An effective electron mass of 4.749 mₑ, within 0.050 mₑ, is sought among 14 crystals that contain niobium. Candidates are calculated one after another with PBEsol in VASP. For each candidate, the band gap was calculated earlier. These values appear below.

| candidate | band gap (eV) |
|---|---|
| NbCuO3 (R-3c) | 0.34 |
| Lu2TaNbO8 (P2) | 3.53 |
| Sc2NbPb4BiO12 (Pmm2) | 0.79 |
| TaNbAg2O6 (R32) | 1.35 |
| TaNbH2O6 (R3) | 2.24 |
| ScNbO4 (P2/c) | 3.53 |
| Ba2SrCaNb2O9 (P-3m1) | 2.99 |
| Nb6PbO16 (Amm2) | 1.65 |
| Cs3NbO8 (I-42m) | 2.88 |
| Sr3NbGaO7 (I4mm) | 0.47 |
| Na3LiNb4O12 (R3) | 2.91 |
| TaNbAs2O10 (Pm) | 0.66 |
| NaNbO3 (R3m) | 2.24 |
| CsLiNb2O6 (P4/mmm) | 1.39 |

Among crystals that contain niobium, a larger band gap mostly goes with a larger effective electron mass, according to earlier results. The search made use of this.

The search begins with Cs3NbO8, which gives 1.704 mₑ. This is too low. A crystal with a larger band gap is next. This is Lu2TaNbO8, with a band gap of 3.53 eV. It gives 4.724 mₑ. This is the crystal that was looked for. No further crystals were checked.